Finding the biaxial strain in the (0001) plane that gives Al10NiMo (P312) a target density

The target is a density of 4.024 g/cm³ for Al10NiMo (P312), with a tolerance of 0.006 g/cm³. We vary the biaxial strain in the (0001) plane and compute each setting with PET-MAD-S 1.6 in UPET 0.3.1. Runs are possible only at -1.5, -1, -0.5 and 0 %, and the search therefore stays within this set.

Starting at -0.5 %, we find 4.009 g/cm³. The current value is too low. Since stretching a crystal usually lowers its density, the search moves to -1 %, which gives 4.041 g/cm³. The search ends without a match. Settings -1 % and -0.5 % sit next to each other and their results enclose 4.024 g/cm³, yet both miss the tolerance. The nearer one is -0.5 % at 4.009 g/cm³. Interpolating linearly between them gives roughly -0.73 %.